**Tuning the in-plane stress of MgZnO2 (R3m) by varying the biaxial strain in the (10-10) plane**

Runs with rigid-ion Morse in LAMMPS were used to locate the biaxial strain in the (10-10) plane at which the in-plane stress of MgZnO2 (R3m) equals −3.0 GPa to within 0.3 GPa. We can run the calculations at -2, -1, +1 and +2 % and at no other setting.

A first calculation at +2 % returns 3.2 GPa. So far the value is too high. The next setting follows from the fact that more stretching needs more tensile stress, which points to −1 %. Its result is −1.6 GPa.

Drawing a straight line through the last two results gives roughly −1.9 %. The next run is at −2 %, the nearest available setting, and gives −3.2 GPa. The value is acceptably close to −3.0 GPa, so no further runs are needed.

Below is each run in turn, in the same order as in the text above.

```
strain (%)  in-plane stress (GPa)
2                             3.2
−1                           −1.6
−2                           −3.2
```